## Finding the pressure that gives GaP (R-3m) a chosen density

This part searches for a value of the pressure that brings the density of GaP (R-3m) to 4.762 g/cm³. Results within 0.030 g/cm³ count as a match. The method is LDA, and the program is Quantum ESPRESSO. We were limited to runs at 0, 4, 8 and 12 GPa.

The search begins at 0 GPa. Here the result is 4.257 g/cm³. So far the result is too low. Since pressure raises the density, the next setting should be 8 GPa. The run with 8 GPa gives 4.613 g/cm³. I drew a straight line through the last two results. It meets the target at about 11.3 GPa. The nearest setting is 12 GPa, which gives 4.763 g/cm³. This is within the tolerance. The search is complete.